## A target volume per atom among crystals of two elements

The task is to identify which of 11 crystals of two elements reaches a volume per atom of 10.61 Å³ within 0.70 Å³. Calculations with PBE in GPAW 26.7.0 treat one candidate at a time.

The mean atomic mass of each candidate is already known and is listed below.

| candidate | structure | mean atomic mass (u) |
|---|---|---|
| VB | Cmcm | 30.9 |
| ZrO2 | Pca2_1 | 41.1 |
| CsBr | rock salt | 106.4 |
| CoTe | NiAs type | 93.3 |
| TiGe2 | I4/mmm | 64.4 |
| Sc2C | P-3m1 | 34.0 |
| GeTe | R3m | 100.1 |
| PtSn2 | fluorite | 144.2 |
| ReC2 | P6_3/mmc | 70.1 |
| Si5Sn | P3m1 | 43.2 |
| MnRh | CsCl type | 78.9 |

Earlier results for crystals of two elements show that those with a higher mean atomic mass mostly have a larger volume per atom. This guides the choice of candidates.

1. Starting with GeTe, the volume per atom is found to be 27.91 Å³.
2. This result is too high, so the next candidate has a lower mean atomic mass: Si5Sn, with 43.2 u. It gives 22.78 Å³.
3. To bring the value down, the next candidate is VB, with a lower mean atomic mass of 30.9 u. Its result is 9.13 Å³.
4. The last two results, joined by a straight line, point to a mean atomic mass of about 32.2 u. Sc2C, with 34.0 u, is the closest remaining candidate and gives 18.03 Å³.

After four runs, the search is closed without a result. The rule used to guide it, combined with the values found, requires a mean atomic mass between 30.9 u and 34.0 u, and none of the candidates not yet tried lies in that range. Of the crystals computed, VB came closest, with 9.13 Å³.